My goal was to find, among 13 films that contain phosphorus, one whose ionisation energy comes to 5.551 eV within 0.100 eV. I ran HSE06 calculations in VASP 6.6.1 for one candidate at a time. The structures themselves come from an earlier relaxation with PBE. From earlier calculations, the band gap of each candidate is already known:

| candidate | crystal structure | film | band gap (eV) |
|---|---|---|---|
| Al2SbP(110) | – | 8 Å, Sb at the surface | 0.764 |
| Al2PN(11-20) | P3m1 | 8.7 Å | 1.958 |
| Al2GaAs2P(010) | Imm2 | 12.0 Å | 1.779 |
| AlInAsP(11-20) | R3m | 6.2 Å | 1.112 |
| Na2InCuP2(001) | P-4m2 | 7.1 Å | 0.815 |
| AlB2AsP2(11-20) | P3m1 | 3.5 Å | 2.233 |
| K4ZnP2(11-20) | R-3m | 8.5 Å | 0.794 |
| GaIn2SbP2(11-20) | P3m1 | 6.4 Å | 1.058 |
| Al3AsP2(11-20) | P3m1 | 9.9 Å | 1.603 |
| Al5SbAs3P(010) | Imm2 | 8.2 Å | 1.448 |
| B2PN(11-20) | P3m1 | 7.2 Å | 1.890 |
| Li3LaSbP(11-20) | P3m1 | 8.9 Å | 1.338 |
| In3AsP2(100) | I-4m2 | 8.5 Å | 1.695 |

For films that contain phosphorus, previous results suggest that a larger band gap tends to mean a higher ionisation energy, and I picked candidates accordingly. For Li3LaSbP(11-20), my first calculation, I got 4.132 eV. That was too low. I tried Al2PN(11-20) next, with a band gap of 1.958 eV, which is larger, and found 5.543 eV. So this is the crystal I was looking for, and I stopped after two runs.